Which value of the pressure gives ZnO (zinc blende) the required volume per atom

We want the pressure that brings the volume per atom of ZnO (zinc blende) to 11.41 Å³, with a tolerance of 0.05 Å³. To find it, we run calculations with PBEsol in GPAW 26.7.0 at several settings. The available settings are limited to 0, 5, 10 and 15 GPa.

The first run, at 0 GPa, gives 11.78 Å³. The current value is too high, and pressure lowers the volume per atom. Both together point to 10 GPa as the next setting. Running it gives 11.09 Å³.

The last two runs define a straight line that meets the target at around 5.4 GPa. At 5 GPa, the closest setting, we get 11.41 Å³. That is close enough to the target of 11.41 Å³, and we can stop.